Goal: the strain along [001] under uniaxial stress where ZnIn2O4 (spinel)'s mean nearest-neighbour distance comes to 2.1047 Å, within 0.0007 Å. Calculations are done with PBE in VASP. The choice of setting is limited to -2.4, -1.2, 0, +1.2 and +2.4 %.

At 0 %, the first run gives 2.1003 Å. The value so far is too low. We know that stretching a crystal usually moves its atoms apart. So the next setting is +2.4 %. It gives 2.1043 Å. This meets the target 2.1047 Å. No further runs are needed.